For ZrHfO4 (P2_1/m), the biaxial strain in the (010) plane was sought at which the density equalled 7.854 g/cm³ to within 0.020 g/cm³. All runs used PET-OMat-S in UPET. No runs could be made outside the settings -1.2, 0, +1.2 and +2.4 %.

A first calculation at 0 % returned 8.101 g/cm³.

The last result was too high. The next setting, +1.2 %, was chosen on the side indicated by the fact that stretching a crystal usually lowers its density. It gave 7.983 g/cm³.

By linear estimate from the two latest runs, the target lay near +2.5 %. The next run used +2.4 % and gave 7.867 g/cm³.

That value lay within the tolerance, and the search was closed.